Density of states near the Fermi level of BaSrRu2O6 (Amm2) as a function of biaxial strain in the (100) plane

This section finds the biaxial strain in the (100) plane giving BaSrRu2O6 (Amm2) a density of states near the Fermi level of 0.547 states/eV per atom, within 0.004 states/eV per atom, using PBE calculations in Quantum ESPRESSO. The permitted settings are -1.5, -0.75, 0, +0.75 and +1.5 %. No other values can be requested.

At 0 %, the first calculation yields 0.593 states/eV per atom. The value is above the target, and the direction of change is not yet known. A second run at +0.75 % gives 0.571 states/eV per atom. A linear estimate based on the last two runs gives +1.57 %. The closest available setting is +1.5 %. It yields 0.549 states/eV per atom. That lies within the tolerance, so no further runs are made.